At what strain along [110] under uniaxial stress does the volume per atom of BaO2 (I4/mmm) come to 16.15 Å³, give or take 0.01 Å³? This search answers the question with PBEsol calculations run in VASP. Runs are available at -1.5, -0.75, 0, +0.75 and +1.5 % and at no other settings.

Starting at 0 %, we get a result of 16.02 Å³. The value obtained so far is too low. Since stretching a crystal usually gives it more volume, the next run uses +1.5 %, which gives 16.15 Å³. With this result inside the tolerance, we stop after two runs.